## Screening of crystals of space group Cm for a target density

Which of 10 crystals of space group Cm has a density of 5.61 g/cm³, to within 0.20 g/cm³, is determined by calculating one candidate after another with PBEsol in VASP 6.6.1.

Known values of the mean atomic mass are collected for every candidate in the table below.

```
candidate        mean atomic mass (u)
Cd5HgSe6                       103.04
Cd3HgTe2S2                     107.14
PtSn3Se7S                       94.67
Ge4Se3S5                        57.31
Ta2BiPSe4O4                     81.81
Zn4CdSeS4                       58.11
NbIn2SbO8                       47.69
In4Ni3Cu2Ag2Pd5                 94.39
Si2Ge7Sn3                       76.73
TaWO3                           82.56
```

The choice of the next candidate was guided by earlier results for crystals of space group Cm, according to which the density mostly rises with the mean atomic mass.

The search is started with TaWO3, which gives 12.39 g/cm³. A crystal with a lower mean atomic mass is required because the result lies above the target. NbIn2SbO8, with a mean atomic mass of 47.69 u, is calculated next and gives 5.56 g/cm³. As this value lies within the tolerance of the target, the search among the crystals was concluded with this candidate.